We look for a crystal among 13 crystals of two elements with a band gap of 0.53 eV, to within 0.10 eV. Each run covers one candidate, with r2SCAN in the unnamed plane-wave code.

The table lists the shortest interatomic distance of each candidate as obtained in earlier calculations.

| candidate | structure | shortest distance (Å) |
|---|---|---|
| YN | rock salt | 2.448 |
| CsBr | CsCl type | 3.744 |
| ZrSi2 | Cmcm | 2.393 |
| VN | rock salt | 2.052 |
| InSb | wurtzite | 2.837 |
| ZrS2 | fluorite | 2.709 |
| AgCl | CsCl type | 2.940 |
| IrO2 | rutile | 1.958 |
| InAs | zinc blende | 2.646 |
| FeO | rock salt | 2.133 |
| AlCo | CsCl type | 2.446 |
| BiF3 | ReO3 type | 2.263 |
| TiP | zinc blende | 2.399 |

Among crystals of two elements, a larger shortest interatomic distance has mostly gone with a larger band gap in earlier results, and the choice follows this.

The first calculation, for CsBr, gives 5.19 eV. Above target. The next candidate, TiP, has a smaller shortest interatomic distance of 2.399 Å and gives 0.00 eV. The last two results, joined by a straight line, point to a shortest interatomic distance near 2.536 Å. Among those left, YN at 2.448 Å is closest, and it gives 0.58 eV. This crystal is therefore the one looked for. Search complete after three runs.